**Screening crystals that contain lithium for a specified band gap**

Which of 13 crystals that contain lithium has a band gap of 0.91 eV, to within 0.20 eV? To answer this, the band gap is calculated with r2SCAN+rVV10 in the unnamed plane-wave code for one candidate at a time.

The formation energy of each candidate is known from earlier calculations and is listed below.

```
candidate           formation energy (eV/atom)
LiWBiO6 (Imma)                         -1.6652
Li12Sc4SO11 (Amm2)                     -2.3260
LiMg2P2 (I4/mmm)                       -0.4473
Li4HfCO6 (C2)                          -2.3776
Li4VCO6 (C2)                           -2.2048
LiAg3O2 (Ibam)                         -0.6730
LiPd2Sn (Heusler)                      -0.6495
LiGaS2 (I-42d)                         -1.2490
LiCd2P2 (I4/mmm)                       -0.0382
LiAuB2C2 (P-3m1)                       -0.0042
Li2Nb4O11 (C2/m)                       -2.7745
Li2TaNbO6 (C2/c)                       -2.8350
LiNi8 (I4/mmm)                          0.0452
```

Among crystals that contain lithium, a higher formation energy has in earlier results mostly gone together with a smaller band gap. The search draws on this tendency. The first calculation, for LiPd2Sn, gives a band gap of 0.00 eV. To raise the result, the search moves to a lower formation energy, selecting LiGaS2 (-1.2490 eV/atom). The value obtained is 3.63 eV. A straight line through the last two results places the target at a formation energy of about -0.7998 eV/atom. Of the remaining candidates, LiAg3O2 comes closest, with -0.6730 eV/atom, and gives 1.02 eV. The result matches the target of 0.91 eV, so this crystal is the one sought.